### Target shear modulus in crystals that contain arsenic

Goal: find, among 12 crystals that contain arsenic, a crystal whose shear modulus is within 0.7 GPa of 21.9 GPa. The shear modulus of each candidate is calculated separately with HSE06 in VASP. Earlier calculations already provide the mean nearest-neighbour distance for each candidate. These values are:

| candidate | structure | mean nearest-neighbour distance (Å) |
|---|---|---|
| Mg2Ge2SbAs2P | C2 | 2.45 |
| Cd2Si2SbAs3 | C2 | 2.46 |
| Ga2CdSiAs4 | I-42m | 2.42 |
| CsZnAs | P-6m2 | 2.92 |
| MgGeSbAs | I2_12_12_1 | 2.55 |
| GaInCdSiAs4 | I-4 | 2.44 |
| CdSiAs2 | I-42d | 2.43 |
| Al4GaSb2As3 | I-4m2 | 2.53 |
| Li2Mg2BiAs | P-4m2 | 2.75 |
| B2AsN | P-4m2 | 1.77 |
| SrMg2AsP | P3m1 | 2.73 |
| MgSiAs2 | I-42d | 2.42 |

For crystals that contain arsenic, earlier results indicate that the shear modulus is mostly lower where the mean nearest-neighbour distance is larger. The choice of candidates follows this trend.

The first candidate is SrMg2AsP, with a shear modulus of 41.4 GPa.

To bring the value down, CsZnAs is chosen for its larger mean nearest-neighbour distance of 2.92 Å. It yields 21.7 GPa.

The target of 21.9 GPa is reached with CsZnAs, at 21.7 GPa, after two runs.